# Screening crystals of space group Immm by mean nearest-neighbour distance

Which of these 16 crystals of space group Immm reaches a mean nearest-neighbour distance of 2.689 Å? A miss of up to 0.030 Å is allowed. We compute the mean nearest-neighbour distance of one candidate after another, using PBE in VASP. We start from the mean atomic mass, which is known for all candidates:

```
candidate  mean atomic mass (u)
IrRu2                    131.45
YSc2Al2N5                 30.28
NbW3Si8                   72.43
NbW2C3                    82.77
Ni2Ru3                    84.12
ZrTiGe2S8                 45.07
Pt2Ir                    194.13
Hf2GeSnO8                 56.36
Ni3CuSn2                  79.51
Fe2MoB4                   35.84
Pt2RhIrO8                 67.77
Y2AlN3                    41.14
Ni2Cu3                    61.60
ZrHfB4                    52.16
Ti3GeO8                   28.69
Ta2NbC3                   81.81
```

In crystals of space group Immm, mean atomic mass and mean nearest-neighbour distance mostly move together. Those with a higher mean atomic mass tend to have a larger mean nearest-neighbour distance. We choose with this in mind.

The first candidate is Y2AlN3. Its mean nearest-neighbour distance comes out at 2.243 Å.

A higher mean atomic mass should bring the value up. So we try Ni2Ru3, at 84.12 u. The result is 2.541 Å.

That is too low. So we pick a crystal with a higher mean atomic mass: IrRu2, whose mean atomic mass is 131.45 u. It gives 2.697 Å.

So this crystal is the one sought. We stop here.